The aim is to find which of 9 crystals of space group C2/m has a band gap of 2.1 eV, within 0.1 eV. The band gap is calculated for one candidate at a time, with r2SCAN+D3(BJ) in the unnamed code. Structural relaxation preceded these calculations and was done with PBE.

The table below gives the known mean atomic mass for every candidate.

```
candidate     mean atomic mass (u)
Sc2InN3                       41.1
TiNb2N3                       45.9
HfTi3O8                       37.5
Ta7NbC8                       91.0
GeO2                          34.9
In2O3                         55.5
Sc2AlN3                       26.5
Ba2Hg3Pd7O14                  71.0
Sb4Te3Se3                    110.7
```

For crystals of space group C2/m, earlier results link mean atomic mass and band gap. Those with a higher mean atomic mass mostly have a smaller band gap. This relation guides the choice.

The first calculation is for In2O3. It yields a band gap of 1.3 eV. A result that is too low calls for a lower mean atomic mass. The candidate GeO2 has 34.9 u. It yields 2.0 eV. The target was 2.1 eV, and this result lies within the tolerance. This crystal is therefore the one that was sought.